The target was a density of 6.43 g/cm³, within 0.01 g/cm³, for GaNi4CuSe8 (F-43m), to be reached by choosing the biaxial strain in the (110) plane. The calculations were done with PBEsol in Quantum ESPRESSO. Only -1.5, -0.75, 0, +0.75 and +1.5 % were available as settings for the runs.

The first run, at 0 %, gave 6.47 g/cm³.

The value so far was too high. Since stretching a crystal usually lowers its density, the next run used +1.5 %, which gave 6.39 g/cm³.

A straight line through the last two runs reached the target at about +0.75 %. The nearest available setting was +0.75 %, which gave 6.43 g/cm³.

That value was close enough to 6.43 g/cm³, and the search stopped there, having taken three runs.